The question was which of 11 crystals that contain mercury would reach a transverse speed of sound of 2.23 km/s, to within 0.02 km/s. To answer it, the transverse speed of sound was calculated for one candidate after another with PET-MAD-S 1.6, using UPET.

Earlier calculations had given the mean nearest-neighbour distance for each candidate, as shown in the following table.

```
candidate     structure  mean nearest-neighbour distance (Å)
CaHgF4           P4/mmm                                2.373
Cd2Hg2TeSeS2         Pm                                2.614
ZnHgS2             P3m1                                2.392
Ag2HgSnTe2S2       Fmm2                                2.580
Hg6Te5S           P-4m2                                2.787
Al2HgTe4            I-4                                2.667
ZnCu2Hg            Pmmm                                2.593
Cd2Hg3Te4Se          C2                                2.761
AlInHgTe2S2          C2                                2.456
HgPbTe2          P4/mmm                                3.162
ZnCd2HgSe4           Cm                                2.558
```

The choice was guided by earlier results for crystals that contain mercury, in which a larger mean nearest-neighbour distance was mostly found together with a lower transverse speed of sound.

The search began with AlInHgTe2S2. Its transverse speed of sound came out as 1.80 km/s.

Since the result was below the target, I moved to a smaller mean nearest-neighbour distance and took CaHgF4 (2.373 Å). This gave 2.24 km/s.

This identified the crystal that had been sought, so no more candidates were checked.